The question is which of 11 crystals that contain osmium has a volume per atom within 0.3 Å³ of 14.7 Å³. Calculations with SevenNet-0 in SevenNet 0.13.0 are made for one candidate after another.

Each candidate's mean atomic mass is already available. The values are given below.

| candidate | structure | mean atomic mass (u) |
|---|---|---|
| CaOsSeO2 | P4/mmm | 68 |
| Os2Bi2O7 | Fd-3m | 83 |
| YOs2 | P6_3/mmc | 156 |
| ZrOs | CsCl type | 141 |
| OsB2 | Pmmn | 71 |
| TiOs | CsCl type | 119 |
| HfOs | CsCl type | 184 |
| TaOsAs2O8 | I-4 | 54 |
| Li2IrOsO6 | R-3 | 49 |
| Sr3ZrOsO7 | I4mm | 55 |
| CsOs2O6 | Fd-3m | 68 |

Within crystals that contain osmium, earlier results show a trend. Those whose mean atomic mass is higher mostly have a volume per atom that is larger. This trend guides which candidate is taken next. The search starts with Os2Bi2O7, which gives 13.0 Å³. A result that is too low calls for a higher mean atomic mass. The candidate TiOs has 119 u. It yields 14.9 Å³. The result meets the target of 14.7 Å³ within the tolerance. This crystal is the one sought, and the search ends after two runs.